### Screening crystals that contain zirconium for a target shear modulus

The question is which of 12 crystals that contain zirconium reaches a shear modulus of 43.7 GPa, within 3.0 GPa. Candidates are calculated one after another using SevenNet-l3i5 in SevenNet 0.13.0. Earlier calculations give the volume per atom of every candidate:

| candidate | volume per atom (Å³) |
|---|---|
| ZrSi2SnO8 (I-4m2) | 11.177 |
| NaYZr2O6 (Pmm2) | 15.428 |
| Zr2TeS3 (R-3m) | 25.829 |
| ZrHfCrN3 (P3m1) | 10.822 |
| Zr2Hf3B4N (R3m) | 13.845 |
| ZrZn2GeO6 (R3) | 11.063 |
| ZrMoSi4 (P2) | 15.012 |
| Zr2Nb2ReW (C2/m) | 19.318 |
| Zr2Hf2TiS10 (R-3m) | 18.780 |
| ZrTi2NbSi8 (Cm) | 15.131 |
| Ba3SrZr4O12 (Pm) | 15.145 |
| ZrCo2Si6 (Immm) | 14.458 |

In crystals that contain zirconium, volume per atom is a useful guide, since earlier results mostly pair a larger volume per atom with a lower shear modulus. First candidate: Zr2Hf3B4N, with a shear modulus of 92.8 GPa. That is too high, so the next candidate should have a larger volume per atom: Zr2Hf2TiS10, with 18.780 Å³, which gives 43.8 GPa. The search ends here, with this crystal as the answer.